**Search over biaxial strain in the (0001) plane for a set density in ZnO (wurtzite)**

Question: which biaxial strain in the (0001) plane brings the density of ZnO (wurtzite) to 5.356 g/cm³, within 0.009 g/cm³? Method: PBE in CP2K. Runs are available only at -1, 0, +1 and +2 %.

Starting at 0 % gives a value of 5.413 g/cm³. The last result was too high. The choice of the next setting follows from the fact that stretching a crystal usually lowers its density. That setting is +1 %. It yields 5.353 g/cm³. The result meets the target within the tolerance. No further runs are needed. By interpolation, exactly 5.356 g/cm³ corresponds to about +0.95 %.